Which of 10 crystals that contain carbon has a density of 10.78 g/cm³, within 0.20 g/cm³? This was determined by calculating the density of one candidate at a time in the unnamed plane-wave code with PBEsol. Already known for each candidate is the mean atomic mass, as listed here:

| candidate | structure | mean atomic mass (u) |
|---|---|---|
| Hf2SiC | Pmn2_1 | 99 |
| TaMo2SiC4 | P3m1 | 56 |
| V2SiC | R-3m | 35 |
| CdNi3C | Pm-3m | 60 |
| TiNbC2 | P4/nmm | 41 |
| YNiBC | P4/nmm | 43 |
| NbVCO | P3m1 | 43 |
| TiC | P6_3/mmc | 30 |
| Si2C | P3m1 | 23 |
| PrBC | I4mm | 55 |

Since earlier results for crystals that contain carbon show that a higher density is mostly found together with a higher mean atomic mass, the candidates were chosen accordingly.

1. The first candidate is PrBC, for which a density of 6.05 g/cm³ is obtained.
2. Too low a value is obtained, so the search moves to a higher mean atomic mass. Hf2SiC, at 99 u, gives 10.69 g/cm³.

This is therefore the crystal that was being looked for, with the target of 10.78 g/cm³ met within tolerance.